Among 11 crystals of space group P2/m, we look for one with a formation energy of -0.4395 eV/atom ± 0.0400 eV/atom. Candidates are calculated one by one with optB88-vdW in CP2K. Known mean nearest-neighbour distances of the candidates, from earlier calculations:

| candidate | mean nearest-neighbour distance (Å) |
|---|---|
| PtMoTe4 | 2.751 |
| TaSnS4 | 2.500 |
| GeSeS | 2.514 |
| SnSeS | 2.684 |
| TaPtTe4 | 2.783 |
| ZrSnS4 | 2.583 |
| TaPtS4 | 2.451 |
| HfSnTe4 | 2.931 |
| TaV2ReS8 | 2.391 |
| YScAl2N4 | 2.157 |
| ZrWS4 | 2.473 |

Guide: among crystals of space group P2/m, earlier results link a larger mean nearest-neighbour distance with a higher formation energy in most cases.

The search starts with TaV2ReS8, which gives -0.9928 eV/atom.

Too low, so next a crystal with a larger mean nearest-neighbour distance: ZrSnS4, at 2.583 Å. It gives -1.1020 eV/atom.

Against the rule of thumb, the result for ZrSnS4 lies further from the target. Mean nearest-neighbour distance alone does not decide the outcome, and the search goes on. To raise the result, the next crystal has a larger mean nearest-neighbour distance: HfSnTe4, 2.931 Å, giving -0.4626 eV/atom.

This matches the target of -0.4395 eV/atom, so this crystal is the one sought. The search ends after three runs.